Here the task is to tune the strain along [0001] under uniaxial stress until the minimum direct gap of AlBSbP (P3m1) is 1.11 eV, within 0.01 eV. The runs are done with PBEsol in VASP 6.6.1. The settings you can choose from are 0, +0.8, +1.6 and +2.4 %, and nothing in between can be run.

The first run, at +1.6 %, gives 1.20 eV. Too high so far. Since one run says nothing about the direction, we add a run at 0 %. It gives 1.11 eV. This is within the tolerance, so the search ends here.